To find which of 13 silicon-doped crystals reaches a maximum gap near the Fermi level of 0.96 eV (within 0.10 eV), I calculated candidates one after the other using PBE in the unnamed code.

For each candidate, the distance to the site's neighbours is known from previous calculations:

```
candidate	crystal structure	defect	mean distance to neighbours (Å)
Cs2Tl2Cl3F3	R3m	Si-doped, cell of 30 atoms	2.14
Li2GeO3	Cmc2_1	Si-doped, cell of 36 atoms	1.66
NaSnP	Cmc2_1	Si-doped, +1% biaxial strain in the (10-10) plane, cell of 24 atoms	2.83
AlGa5N6	Cm	Si-doped, cell of 48 atoms	1.79
Al2Ga2AsP3	Cm	Si-doped, cell of 32 atoms	2.41
AlGa4In3P8	Pm	Si-doped, cell of 32 atoms	2.33
LaYAl2O6	R32	Si-doped, cell of 40 atoms	1.82
Al3GaO6	Cm	Si-doped, cell of 40 atoms	1.67
In2O3	R-3c	Si-doped, cell of 30 atoms	1.88
Ca2Be4As3P	Cm	Si-doped, cell of 50 atoms	2.28
Al6GaAs2P5	R3m	Si-doped, cell of 42 atoms	2.44
AlGaInN3	Cm	Si-doped, cell of 36 atoms	1.80
AlGa5As6	R3	Si-doped, cell of 24 atoms	2.43
```

For silicon-doped crystals, previous results suggest that the distance to the site's neighbours and the maximum gap near the Fermi level mostly move in opposite directions. Candidates with a larger distance to the site's neighbours should therefore have a smaller maximum gap near the Fermi level, and I chose on that basis.

Si-doped NaSnP came first and gave 0.35 eV. Since the result was too low, I moved to a crystal with a smaller distance to the site's neighbours, Si-doped Al6GaAs2P5 (2.44 Å), and got 0.89 eV. This one fits, and the search ended after two runs.